## Search over biaxial strain in the (110) plane for the Fermi velocity of AlPt3 (Cu3Au type)

Target: a Fermi velocity of 4.028 ×10⁵ m/s for AlPt3 (Cu3Au type), to within 0.006 ×10⁵ m/s. Variable: biaxial strain in the (110) plane. Calculations: r2SCAN, VASP. Calculations are available only at -1.6, -0.8, 0, +0.8 and +1.6 %.

The search begins at 0 % with a result of 3.997 ×10⁵ m/s. This is too low. The direction of the dependence is not yet known, so a second run is made at −0.8 %. It gives 4.027 ×10⁵ m/s. This satisfies the tolerance for the target value 4.028 ×10⁵ m/s, and the search ends after two runs.